Target minimum direct gap among crystals that contain silver

Here I try to find, out of 9 crystals that contain silver, one whose minimum direct gap is 1.179 eV within 0.020 eV. Each candidate is calculated separately with PBE+D3(BJ) in GPAW 26.7.0.

For each candidate, the formation energy is available from earlier calculations:

| candidate | formation energy (eV/atom) |
|---|---|
| AgSbH4O4 (P2/m) | −0.778 |
| AgAuBr2 (P3m1) | −0.172 |
| CuAgBr2 (P-4m2) | −0.292 |
| AgBiSCl2 (Cmcm) | −0.727 |
| CuAgI2 (P2_1/m) | −0.321 |
| ScAgBr4 (P2/m) | −1.438 |
| AgBiH4O4 (P2/m) | −0.830 |
| AgAsH4O4 (P2/m) | −0.693 |
| GaAgBr4 (C2/m) | −0.796 |

Among crystals that contain silver, those with a higher formation energy have mostly shown a smaller minimum direct gap in earlier results. I relied on this when selecting candidates.

AgBiSCl2 comes first, and its minimum direct gap is 1.114 eV. The result is too low. I move to a lower formation energy and try GaAgBr4 (−0.796 eV/atom), which gives 1.203 eV. That is too high, so I take a crystal with a higher formation energy next: AgSbH4O4, with −0.778 eV/atom. It gives 1.184 eV. This crystal meets the target of 1.179 eV, which ends the search.